**Adjusting biaxial strain in the (001) plane to reach a set density for CO2 (P4_12_12)**

Runs with r2SCAN in VASP are used to locate the biaxial strain in the (001) plane at which the density of CO2 (P4_12_12) equals 3.34 g/cm³, within 0.01 g/cm³. Available settings for the runs: -3.6, -2.4, -1.2 and 0 %. No other values can be run.

Starting at 0 %, the result is 3.24 g/cm³.

Current value: too low. Since stretching a crystal usually lowers its density, the next setting is -1.2 %. Result: 3.29 g/cm³.

Straight-line estimate: -2.4 %. Next run at the nearest available setting, -2.4 %. Result 3.35 g/cm³.

The target was 3.34 g/cm³, and this result is within tolerance. Done.